Goal: find, among 13 crystals that contain gallium, a crystal whose band gap is within 0.1 eV of 3.2 eV. The band gap of each candidate is calculated separately with optB88-vdW in SIESTA.

Earlier calculations give the formation energy of each candidate, listed below.

```
candidate	formation energy (eV/atom)
LaGaO3 (cubic perovskite)	-2.93
Sr2NbGaO6 (Fm-3m)	-3.05
GaIn3N4 (P3m1)	-0.25
ZnGa4CdO8 (F-43m)	-1.92
GaInP2 (P3m1)	-0.27
LiLu4GaS8 (F-43m)	-1.97
AlGa2As3 (P6_3mc)	-0.43
Ga3InB2N6 (P3m1)	-0.47
GaInSe2 (P-6m2)	-0.57
AlGa2N3 (P6_3mc)	-1.09
Ga2CO (P3m1)	-0.56
AlGa2P3 (P6_3mc)	-0.52
AlGa3In2As6 (Cm)	-0.34
```

Earlier results show a trend for crystals that contain gallium. Those whose formation energy is higher mostly have a smaller band gap, and this guides the selection.

1. We start with ZnGa4CdO8: 1.8 eV.
2. To bring the value up, Sr2NbGaO6 is chosen for its lower formation energy of −3.05 eV/atom. It yields 3.2 eV.

This crystal fits the requirement within the tolerance, which completes the search after two runs.